# The formation energy of crystals of space group F-43m: looking for a match

Calculations with MACE-MPA-0 in MACE 0.3.16 are used to identify which of 9 crystals of space group F-43m reaches a formation energy of -2.46 eV/atom, within 0.09 eV/atom. The candidates are treated one at a time.

Earlier calculations provide the mean nearest-neighbour distance of each candidate, as listed below.

<table>
<tr><th>candidate</th><th>mean nearest-neighbour distance (Å)</th></tr>
<tr><td>KLaHfPbO6</td><td>2.24</td></tr>
<tr><td>GaAlAs2</td><td>2.48</td></tr>
<tr><td>Be4TeS7</td><td>2.13</td></tr>
<tr><td>BaTiSnPbO6</td><td>2.17</td></tr>
<tr><td>MnCoCuPb</td><td>2.70</td></tr>
<tr><td>MgZnAl4Te8</td><td>2.76</td></tr>
<tr><td>Li2CuSb</td><td>2.73</td></tr>
<tr><td>KLiTi4O8</td><td>2.05</td></tr>
<tr><td>Mn2FeGe</td><td>2.49</td></tr>
</table>

Earlier results for crystals of space group F-43m show that those with a larger mean nearest-neighbour distance mostly also have a higher formation energy, and this guides the choice among the candidates.

The first calculation, for Li2CuSb, yields -0.42 eV/atom. Too high, then. Moving to a smaller mean nearest-neighbour distance leads to BaTiSnPbO6 (2.17 Å), for which the calculation returns -2.38 eV/atom. With this value close to -2.46 eV/atom, the search has found its crystal after two runs.